The task is to find which of 16 crystals of space group I-4m2 has an elastic constant C13 of 63.2 GPa, within 1.0 GPa. We calculate the elastic constant C13 for one candidate at a time with Stillinger-Weber in LAMMPS.

From earlier calculations we already know the volume per atom of every candidate. The values are collected here:

\begin{tabular}{lr}
\hline
candidate & volume per atom (Å³) \\
\hline
Cd2HgSeS2 & 25.849 \\
Hg3SeS2 & 26.087 \\
Cd2HgTe3 & 33.887 \\
ZnHg2Te3 & 31.811 \\
Cd5Se2S3 & 25.949 \\
Zn5Se4S & 22.233 \\
Zn2HgTe2Se & 27.994 \\
ZnCd2S3 & 22.999 \\
Zn5Se2S3 & 21.032 \\
Zn2HgS3 & 21.462 \\
Cd3Se2S & 26.709 \\
Zn3Te2S & 25.489 \\
CdHg2S3 & 25.032 \\
ZnCd2Te3 & 31.993 \\
Hg5Te3Se2 & 31.401 \\
Cd4HgS5 & 24.893 \\
\hline
\end{tabular}

For crystals of space group I-4m2, earlier results suggest that the volume per atom and the elastic constant C13 move in opposite directions: a larger volume per atom mostly means a lower elastic constant C13. The choice of candidate follows this rule.

The search begins with Cd2HgTe3. Its elastic constant C13 is 33.3 GPa.

The value is below the target, so we go to a smaller volume per atom. Zn5Se4S, with 22.233 Å³, gives 55.1 GPa.

That is too low, so we move to a crystal with a smaller volume per atom: Zn5Se2S3, at 21.032 Å³. It gives 62.8 GPa.

This is the crystal we were looking for, so the search stops here.